The volume per atom of crystals that contain titanium and the search for a target value

The question was which of 11 crystals that contain titanium would reach a volume per atom of 13.42 Å³, to within 0.40 Å³. To answer it, the volume per atom was calculated for one candidate after another with r2SCAN, using the unnamed plane-wave code.

Before the search began, the mean atomic mass of each candidate was known. It is given below.

| candidate | mean atomic mass (u) |
|---|---|
| TiCu2HgTe4 (I-42m) | 110.74 |
| TiVWSi6 (P2) | 50.13 |
| ZrTiO2 (P321) | 42.77 |
| BaSrTiPbO6 (Pmm2) | 57.60 |
| ZrTi3N4 (I4/mmm) | 36.36 |
| TiAl2Ru3 (P-3m1) | 67.51 |
| TiZnTeC (R3m) | 63.21 |
| Ti2Mo5 (C2/m) | 82.21 |
| Ti3C2N (I4/mmm) | 30.27 |
| Ti2CN (P-6m2) | 30.44 |
| NaLaZrTiO6 (P2/m) | 39.70 |

For crystals that contain titanium, earlier results had shown that a higher mean atomic mass mostly went with a larger volume per atom. The next candidate was chosen with this in mind. For the first candidate, Ti2CN, the volume per atom was 11.53 Å³. Since the result was below the target, I moved to a higher mean atomic mass and took NaLaZrTiO6 (39.70 u). This gave 12.63 Å³. A straight line through the last two results put the target at a mean atomic mass of about 46.35 u. Of the remaining candidates, ZrTiO2 came closest, with 42.77 u, and it gave 11.65 Å³. The result for ZrTiO2 moved away from the target, against the rule of thumb, which showed that the mean atomic mass was not all that mattered. The search continued. Because the result was too low, the search turned to a higher mean atomic mass. BaSrTiPbO6, with a mean atomic mass of 57.60 u, gave 14.09 Å³. A linear estimate based on the last two results gave a mean atomic mass of about 53.53 u. The closest remaining candidate, TiVWSi6 at 50.13 u, gave 13.25 Å³. This crystal was therefore the one sought, found after five runs.